Crystals of space group R-3m and their maximum zone-centre phonon frequencies without LO shift: finding a match

So here's the problem: of 12 crystals of space group R-3m, which one has a maximum zone-centre phonon frequency without LO shift of 244.95 cm⁻¹, to within 20.00 cm⁻¹? We'll compute the maximum zone-centre phonon frequency without LO shift one candidate at a time, with r2SCAN in the unnamed code. What we already know for every candidate is the mean atomic mass, listed here.

| candidate | mean atomic mass (u) |
|---|---|
| Ca3LiMgB3N6 | 19.14 |
| Na4HgP2 | 50.64 |
| CoNiS2 | 45.44 |
| Na4HgAs2 | 63.20 |
| YAuO2 | 79.47 |
| In2SbP | 95.59 |
| CoPtO2 | 71.50 |
| CuPt | 129.31 |
| KInSe2 | 77.97 |
| ZrHfC2 | 73.43 |
| Na4HgSb2 | 76.58 |
| LiCoO2 | 24.47 |

So for crystals of space group R-3m, the earlier results suggest a rule: when the mean atomic mass is higher, the maximum zone-centre phonon frequency without LO shift is mostly lower. We use that to pick candidates.

1. First we calculate CoNiS2. The result is 443.75 cm⁻¹.
2. The value is above the target, so we move to Na4HgAs2, with its higher mean atomic mass of 63.20 u. It gives 232.04 cm⁻¹.

Since the result is within the tolerance of the target value, this is the crystal we wanted.